## The Young's modulus of crystals that contain barium and the search for a target value

We look among 13 crystals that contain barium for one with a Young's modulus of 38.63 GPa, within 9.00 GPa. The Young's modulus is calculated with PBEsol in VASP 6.6.1, one candidate after another. The table below lists the formation energy of each candidate, as known from earlier calculations.

| candidate | structure | formation energy (eV/atom) |
|---|---|---|
| Ba2NbFeO6 | P4/mmm | −2.60 |
| Ba3ZrHf2O9 | P4/mmm | −3.46 |
| BaSrNbAlO6 | F-43m | −3.12 |
| Ba2PI | R-3m | −1.54 |
| BaTi2SnO6 | Fm-3m | −2.76 |
| BaSrTi2O6 | P4/mmm | −3.25 |
| BaTaPO2 | P4/mmm | −2.02 |
| Ba2SbPO6 | Fm-3m | −2.23 |
| BaSrZrPdO6 | F-43m | −2.50 |
| Ba2NiMoO6 | Fm-3m | −2.29 |
| BaSrScTaO6 | F-43m | −3.29 |
| Ba2Nb2O7 | C2/m | −2.94 |
| BaSnP2O8 | P-3m1 | −2.43 |

To guide the choice, we rely on earlier results for crystals that contain barium: in these, a higher formation energy is mostly found together with a lower Young's modulus. Starting with BaTi2SnO6, we obtain a Young's modulus of 264.83 GPa. We are above the target, so a crystal with a higher formation energy comes next. For Ba2PI, with −1.54 eV/atom, the value is 38.92 GPa. With this value inside the tolerance, the search is complete after two runs, and this crystal is the one sought.